Using AM05 in SIESTA, we calculate the formation energy of 10 crystals of space group I-4 one by one until one reaches -3.2447 eV/atom, within 0.1000 eV/atom. Previous calculations provide the volume per atom of each candidate. They are listed in the table below.

```
candidate    volume per atom (Å³)
ZrHfTiSiSe8                22.083
ZrHfTiSiS8                 18.735
LaYNb2O8                   13.060
NaAl2AgTe4                 32.458
ZrHfTiSiO8                 10.163
Ge5SnPb4                   31.857
Al2CuAgTe4                 29.117
LiAl2AgTe4                 30.425
In2CuAgSe4                 26.586
ZnIn2Te4                   33.163
```

For crystals of space group I-4, previous results suggest a simple guide: where the volume per atom is larger, the formation energy is mostly higher as well. The candidates are picked with this in mind. First calculated is Ge5SnPb4, and the result is 0.2128 eV/atom. The value is too high. A smaller volume per atom should help, so ZrHfTiSiO8 (10.163 Å³) is next. Its result is -3.3584 eV/atom. Joining the last two results by a straight line, the target falls at a volume per atom of roughly 10.854 Å³. Among those left, LaYNb2O8 with 13.060 Å³ is nearest, and its result is -3.2810 eV/atom. The search ends with this crystal, after three runs.